The aim is to find, among 10 crystals of two elements, a crystal whose band gap is 0.445 eV to within 0.100 eV. Each candidate is calculated in turn with PBE using VASP. Before these calculations, all structures had been relaxed with PBEsol.

The mean atomic mass is already known for every candidate and is listed below.

| candidate | structure | mean atomic mass (u) |
|---|---|---|
| Al3Rh | P-6m2 | 46.0 |
| BeF2 | P3_121 | 15.7 |
| Si2Ge | C2/m | 42.9 |
| NiCu2 | I4/mmm | 61.9 |
| ScGe | Cmcm | 58.8 |
| CrNi3 | I4/mmm | 57.0 |
| SiGe | Cc | 50.4 |
| MgO2 | R-3m | 18.8 |
| Mg5Ag3 | Amm2 | 55.6 |
| CdTe | P3_121 | 120.0 |

Since earlier results for crystals of two elements show that a higher mean atomic mass mostly comes with a smaller band gap, that relation is used to decide which candidate to try.

Starting with MgO2, the calculation gives 2.467 eV. As the result lies above the target, the search continues with Si2Ge, where the mean atomic mass is higher at 42.9 u, and obtains 0.481 eV. This is the one we were after, which ends the search after two runs.